Which of 10 crystals of space group Amm2 had a minimum optical phonon frequency of 88.23 cm⁻¹, within 4.00 cm⁻¹? To find out, we calculated the minimum optical phonon frequency of one candidate at a time, using PET-OMat-S in UPET.

The bulk modulus of each candidate was already known from earlier calculations. We listed these values in the table below.

| candidate | bulk modulus (GPa) |
|---|---|
| TiCo4Ir2W | 247.39 |
| Y3Hf3CoHg2 | 66.52 |
| CoNi5Si2Ge | 190.01 |
| CuAg3Pd2Sn2 | 101.07 |
| Ti3Ta2VN6 | 290.18 |
| Mn3Ru3Ge2 | 148.70 |
| Y2GaRe4GeC2 | 185.14 |
| CoCuBC | 204.79 |
| Zr2VRu3Si3 | 187.19 |
| MgZn2CdS4 | 60.72 |

From earlier results we knew that, for crystals of space group Amm2, the minimum optical phonon frequency mostly rose with the bulk modulus. So when we needed a higher minimum optical phonon frequency, we looked at candidates with a higher bulk modulus.

We began with CuAg3Pd2Sn2 and obtained a minimum optical phonon frequency of 46.01 cm⁻¹. The result was below the target. We therefore picked Y2GaRe4GeC2, with a higher bulk modulus of 185.14 GPa, and got 82.17 cm⁻¹. Using a linear estimate from the last two results, we expected the target at a bulk modulus of about 199.23 GPa. Among the remaining candidates, CoCuBC was nearest, at 204.79 GPa. It gave 164.27 cm⁻¹. A straight line through the last two results gave about 186.59 GPa for the bulk modulus we needed. The closest candidate still available was Zr2VRu3Si3, at 187.19 GPa, and it gave 102.31 cm⁻¹. The results and the rule behind the search told us that the wanted crystal should have a bulk modulus between 185.14 GPa and 187.19 GPa. Since no candidate we had not yet tried lay in that range, we stopped there. Of the crystals we computed, Y2GaRe4GeC2 came closest, with a value of 82.17 cm⁻¹.